## SnPb3S4 (P4/mmm): matching a target lattice parameter c by adjusting the share of S replaced by Te

We want to find the share of S replaced by Te that brings the lattice parameter c of SnPb3S4 (P4/mmm) to 12.7505 Å, give or take 0.0600 Å, using MACE-MPA-0 in MACE. Runs can be done at 0, 25, 50, 75 and 100 %, but not at any setting in between or beyond.

A first calculation at 25 % yields 12.2437 Å.
We are below the target, and with only one run we cannot say which way to go. Trying 0 % gives 11.9460 Å.
A straight line through the last two runs reaches the target at about 68 %. The nearest available setting is 75 %, which gives 12.7673 Å.
That falls close enough to 12.7505 Å, and the search is done.